This search covers 14 crystals of space group C2. The aim is a band gap of 4.33 eV, within 0.20 eV, calculated with rev-vdW-DF2 in CP2K 2026.2, one crystal after another.

For each candidate, the mean nearest-neighbour distance is already known from earlier calculations. The table collects these values.

| candidate | mean nearest-neighbour distance (Å) |
|---|---|
| Si2GeO6 | 1.6468 |
| LiZnPTe2Se2 | 2.4133 |
| Re2N3F3 | 1.8534 |
| Os2N3F3 | 1.8825 |
| In2TeS2 | 2.6471 |
| VGaCu4Se8 | 2.3637 |
| ZnCdP2S6 | 2.1731 |
| In2SeS2 | 2.6082 |
| Si2SnO6 | 1.6713 |
| Cs2AlGaS4 | 2.6166 |
| Cd4Hg2Te4SeS | 2.7424 |
| TiSi2O6 | 1.6527 |
| Li2Ga2SeS3 | 2.3553 |
| Li2Ga2Se3S | 2.3966 |

For crystals of space group C2, earlier results link a larger mean nearest-neighbour distance to a smaller band gap in most cases. That guides which candidate comes next.

We start with Li2Ga2SeS3 and get 2.48 eV.

Since the value is too low, we try Os2N3F3, which has a smaller mean nearest-neighbour distance (1.8825 Å). Result: 0.00 eV.

Os2N3F3 goes the wrong way despite its mean nearest-neighbour distance. The mean nearest-neighbour distance alone does not decide the outcome, and the search goes on. We need a higher value and turn to Si2GeO6, with a smaller mean nearest-neighbour distance of 1.6468 Å. It returns 4.49 eV.

That matches 4.33 eV, and the search ends with this crystal after three runs.